The goal is a volume per atom of 24.97 Å³, within 0.30 Å³, found among 8 crystals of space group C2/m that contain phosphorus. The volume per atom of each candidate is calculated in turn with PBE in VASP. The mean atomic mass of every candidate is already known and listed below.

```
candidate  mean atomic mass (u)
B5P                          14
Sn2P                         89
P3C                          26
In3PN2                       67
NaP2                         28
MgReP3                       61
Ge3P4                        49
Al3B2P                       22
```

Among crystals of space group C2/m that contain phosphorus, a higher mean atomic mass has mostly gone with a larger volume per atom in earlier results. That guides the choice here.

1. The search opens with B5P, whose volume per atom is 8.69 Å³.
2. The last result sits below the target. Next comes Sn2P, with its higher mean atomic mass of 89 u, and it gives 24.87 Å³.

This is the crystal we were looking for, so the search stops here.